## Finding the pressure that gives Li2S (antifluorite) a chosen elastic constant C44

The question here is at which pressure the elastic constant C44 of Li2S (antifluorite) reaches 42 GPa, within 1 GPa. I answered it with PBEsol calculations in Quantum ESPRESSO 7.5. We were limited to runs at 0, 3, 6 and 12 GPa.

At 0 GPa, the first run gives 34 GPa. The first result, taken at the outermost setting, was under the target. The search can only move one way from there, so 6 GPa followed, giving 42 GPa. This result is within the tolerance of the target. The search ends here.